**Si7Ge5 (P3m1): strain along [1-100] under uniaxial stress needed for a given uniaxial stress**

Target: uniaxial stress of −1.193 GPa for Si7Ge5 (P3m1), within 0.300 GPa. Setting to vary: strain along [1-100] under uniaxial stress. Calculations with PBEsol in GPAW. We can compute at -2, -1, +1 and +2 % and at no other settings.

At +2 % the value is 2.797 GPa. Value too high at this point. More stretching needs more tensile stress, so we try −1 % next. The run gives −1.302 GPa. This meets the target of −1.193 GPa. Done after two runs.